**Biaxial strain in the (0001) plane and the strain normal to the plane of SnSiO4 (P312)**

For SnSiO4 (P312), the question was at which biaxial strain in the (0001) plane its strain normal to the plane would equal 1.0 %, within 0.1 %. It was answered with r2SCAN calculations run in VASP. The settings open to the runs were limited to -3, -1.5, +1.5 and +3 %.

The first calculation was done at +1.5 % and gave -0.9 %.

At this point the result was too low. It is known that a crystal that is stretched in a plane usually gets thinner across it, so the search moved to -3 %. This gave 1.3 %.

The runs at -3 % and +1.5 % bracketed the target. A run at -1.5 %, between the two, gave 1.0 %.

That value was close enough to 1.0 %, and the search stopped there, having taken three runs.